### Finding the biaxial strain in the (001) plane that gives Sr2TiNbO6 (P4/mmm) a chosen volume per atom

Using MACE-MPA-0 in MACE, we look for the biaxial strain in the (001) plane at which Sr2TiNbO6 (P4/mmm) has a volume per atom of 13.118 Å³, give or take 0.020 Å³. The available settings are 0, +0.75, +1.5 and +2.25 %. Calculations at any other setting cannot be requested.

The first run, at 0 %, gives 12.992 Å³. The next run uses +1.5 %. It was chosen because the value so far is too low and because stretching a crystal usually gives it more volume. The result is 13.268 Å³. Fitting a straight line to the last two runs places the target at about +0.68 %. We take +0.75 %, the nearest available setting, which yields 13.128 Å³. With that, the target is reached within the tolerance and the workflow stops.